# Which thickness of a film with (100) faces gives ZrSiO4 (I-4m2) the wanted band gap

At which thickness of a film with (100) faces does the band gap of ZrSiO4 (I-4m2) reach 3.876 eV, within 0.060 eV? We answer this with RPBE calculations in VASP 6.6.1. These calculations start from structures relaxed with PBEsol. The calculations can be set up for the following settings and no others: 3.7, 5.6, 7.4 and 9.3 Å.

A first run at 5.6 Å returns 3.259 eV. Too low, but a single point does not tell the direction. The second run, at 7.4 Å, gives 3.141 eV.

Moving this way made things worse, so we turn to 3.7 Å. This gives 3.856 eV. The run at 3.7 Å gives 3.856 eV and meets the target. In total the search needed three runs.